Goal: find the biaxial strain in the (0001) plane that brings the volume per atom of SnS2 (CdI2 type) to 22.509 Å³ within 0.030 Å³, using PBE+D3(BJ) calculations in VASP. For this check, calculations are possible at -2.4, -1.6, -0.8 and 0 % only, and I cannot add intermediate settings.

The first run, at -2.4 %, gives 21.873 Å³. The value so far is too low. Since stretching a crystal usually gives it more volume, I moved to -0.8 %, which gave 22.311 Å³. The straight line through the last two results meets the target at about -0.08 %. At 0 %, the closest setting, the result is 22.517 Å³. With 22.517 Å³ at 0 %, the target of 22.509 Å³ is met.

I list the runs here in the sequence in which I carried them out.

| strain (%) | volume per atom (Å³) |
|---|---|
| -2.4 | 21.873 |
| -0.8 | 22.311 |
| 0 | 22.517 |